**On the strain along [0001] under uniaxial stress required for a target band gap in MgCd5Te3Se3 (P3m1)**

The aim is to find the strain along [0001] under uniaxial stress that brings the band gap of MgCd5Te3Se3 (P3m1) to 0.273 eV within 0.005 eV, using PBEsol calculations performed in VASP 6.6.1. The available runs are restricted to the settings -1, -0.5, 0, +0.5 and +1 %.

The first run, at -1 %, gives 0.347 eV. Because the initial run was made at the extreme setting and its value was too high, the search could continue in one direction only. At 0 % the value is 0.300 eV. Drawing a straight line through the two most recent results gives about +0.57 % for the target. The run at +0.5 %, the nearest available setting, gives 0.276 eV. The target of 0.273 eV is reached at +0.5 %, where the result is 0.276 eV, after three runs.